## Matching a wanted formation energy within crystals that contain cadmium

The 12 crystals that contain cadmium are searched for a formation energy of -0.9694 eV/atom, within 0.0700 eV/atom, by calculating one candidate at a time with r2SCAN in VASP 6.6.1.

Already known for all candidates is the mean atomic mass:

```
candidate,mean atomic mass (u)
ZnCd3Se4 (Pc),89.81
MgCdHg8Se10 (P3m1),126.56
ZnCdSi2Bi4 (I-4),133.73
CdZnS2 (F-43m),60.48
CdCu2GeTe4 (I-4),102.82
Cd3SiS (P3m1),79.47
CdCuSnO3 (Pmm2),57.11
MgCd3O4 (Amm2),53.19
MgZnCd2Se4 (P1),78.80
Cd2TeSe (P6_3mc),107.85
Li2CdSn (Heusler),61.25
Mg2Cd3Sn3O8 (C2),54.37
```

For crystals that contain cadmium, earlier results link a higher mean atomic mass mostly to a higher formation energy. The search uses this to choose candidates. The first candidate is Li2CdSn, with a formation energy of -0.3227 eV/atom. Since the value is too high, the search moves to a lower mean atomic mass: MgCd3O4 (53.19 u), giving -1.5699 eV/atom. By a straight line through the last two results, the target lies at a mean atomic mass of about 57.07 u. CdCuSnO3 (57.11 u) is nearest and yields -0.9593 eV/atom. This crystal meets the target -0.9694 eV/atom within the tolerance and ends the search after three runs.